### Among crystals of space group Pmm2 that contain phosphorus, a crystal with the wanted shear modulus

We search 9 crystals of space group Pmm2 that contain phosphorus for a shear modulus of 33.2 GPa, within 2.0 GPa, and calculate the shear modulus for one candidate at a time with PET-OMAD-S in UPET 0.3.1.

The table below lists the volume per atom for each candidate, taken from earlier calculations.

| candidate | volume per atom (Å³) |
|---|---|
| Ga3BSbP3 | 19.40 |
| Al2In2As3P | 24.70 |
| AlInSbP | 26.90 |
| B4SbAs2P | 14.00 |
| Al5GaAsP5 | 20.79 |
| In8SbAs6P | 28.61 |
| TaNb3BiAsP2 | 17.71 |
| In4SbAs2P | 28.92 |
| AlGa3SbP3 | 22.09 |

Among crystals of space group Pmm2 that contain phosphorus, a larger volume per atom mostly goes with a lower shear modulus, according to earlier results. This guides which candidate I pick next.

We begin the search with In8SbAs6P. Its shear modulus comes out as 24.7 GPa.

The value falls short of the target. We therefore try Al2In2As3P, which has a smaller volume per atom of 24.70 Å³, and obtain 29.6 GPa.

Drawing a straight line through the last two points, we find the target at a volume per atom of roughly 21.83 Å³. We choose AlGa3SbP3, whose volume per atom of 22.09 Å³ lies closest, and obtain 36.8 GPa.

The search toward the target of 33.2 GPa ends without a match. Based on the results and the rule I follow, the volume per atom should lie between 22.09 Å³ and 24.70 Å³, but none of the candidates I have not yet tried falls there. The closest value belongs to AlGa3SbP3: 36.8 GPa.